The aim is to find the biaxial strain in the (100) plane that brings the volume per atom of TiWO5 (Amm2) to 13.1 Å³, within 0.1 Å³. We answer this with PBE in VASP. The available settings are limited to -0.75, 0, +0.75 and +1.5 %.

The first run, at 0 %, gives 13.3 Å³.

The current value is too high. Since stretching a crystal usually gives it more volume, the next run uses -0.75 % and gives 13.1 Å³. The search therefore ends after two runs, since the result falls within the tolerance.